### Adjusting biaxial strain in the (100) plane to obtain a given volume per atom for CsRbCl8 (Pc)

The question is at which biaxial strain in the (100) plane the volume per atom of CsRbCl8 (Pc) reaches 35.316 Å³, within 0.030 Å³. I answer it with PBE calculations in CP2K 2026.2. The protocol allows runs at -1.5, -0.75, 0, +0.75 and +1.5 % and at no other settings.

My first calculation is at +1.5 %, with a result of 35.637 Å³. The result so far is too high. Since stretching a crystal usually gives it more volume, I move to +0.75 %, which gives 35.434 Å³. The linear estimate from the last two runs is about +0.31 %. The closest setting is 0 %. It gives 35.297 Å³. The result lies within the tolerance. I end the search after three runs.